**Biaxial strain in the (001) plane as a handle on the density of ScNbO4 (P2/c)**

The goal is to find the biaxial strain in the (001) plane at which the density for ScNbO4 (P2/c) comes to 4.83 g/cm³, within 0.01 g/cm³. I ran PBEsol calculations in the unnamed plane-wave code at several settings. Keep in mind that runs are only possible at 0, +1, +2 and +3 %, so the answer has to be one of those settings.

The first setting tried is 0 %, which gives 4.85 g/cm³.

As the value is too high and stretching a crystal usually lowers its density, the search shifts to +2 %. That run gave 4.75 g/cm³.

Between 0 % and +2 % the value crosses the target, so +1 % is next. It comes out at 4.80 g/cm³.

So the search ends without a match. The results for 0 % and +1 % bracket 4.83 g/cm³, but both are outside the tolerance. The nearest is 0 % at 4.85 g/cm³, and a linear interpolation suggests the target would be reached at about +0.4 %.